Screening crystals of space group P1 for a target transverse speed of sound

Which of 9 crystals of space group P1 has a transverse speed of sound of 3.9 km/s, within 0.1 km/s? I calculate the transverse speed of sound with rigid-ion Morse in LAMMPS, one candidate at a time. From earlier calculations I already have the mean nearest-neighbour distance for every candidate:

```
candidate,mean nearest-neighbour distance (Å)
Mg4SiGe2SnO12,1.812
Li4Si3GeO10,1.678
Li2Sc2SiGe3O12,1.746
Li2Al2Si3GeO12,1.671
MgZn3Si2Ge2O12,1.720
Li2Al2SiGe3O12,1.716
Ba4Si3GeO12,1.814
Ba4SiGe3O12,1.861
TiSiSnO6,1.690
```

Earlier results for crystals of space group P1 show that those with a larger mean nearest-neighbour distance mostly have a smaller value of transverse speed of sound. I use this to choose the next candidate. The first candidate is MgZn3Si2Ge2O12, with a transverse speed of sound of 3.0 km/s. The result is below the target. Next is Li4Si3GeO10, with a smaller mean nearest-neighbour distance of 1.678 Å, which gives 3.9 km/s. That matches the target of 3.9 km/s within the tolerance, and I stop after two runs.